Objective: identify which of 8 crystals that contain copper has a product of resistivity and mean free path of 15.201 ×10⁻¹⁶ Ω m², within 0.300 ×10⁻¹⁶ Ω m². The product of resistivity and mean free path is calculated for one candidate at a time with PBEsol in GPAW 26.7.0. For each candidate, the volume per atom from earlier calculations is as follows.

\begin{tabular}{lrr}
\hline
candidate & structure & volume per atom (Å³) \\
\hline
InCuAuPd & P3m1 & 18.566 \\
GaCu & P3m1 & 14.050 \\
LaCu2Si2 & I4/mmm & 16.683 \\
Al2CuAg & P3m1 & 15.039 \\
Co3Cu & Cu3Au type & 10.755 \\
Al3Cu & Cmmm & 14.790 \\
Al3CoCu & P3m1 & 13.905 \\
CuRh & P-3m1 & 12.795 \\
\hline
\end{tabular}

Among crystals that contain copper, a larger volume per atom has mostly gone with a larger product of resistivity and mean free path in earlier results. The next candidate is chosen on this basis.

For Al2CuAg, the first crystal calculated, the product of resistivity and mean free path comes out as 11.109 ×10⁻¹⁶ Ω m². Below target. Selecting a larger volume per atom: LaCu2Si2, volume per atom 16.683 Å³, result 15.180 ×10⁻¹⁶ Ω m². The value lies within the tolerance around the target of 15.201 ×10⁻¹⁶ Ω m², so this crystal is the one sought.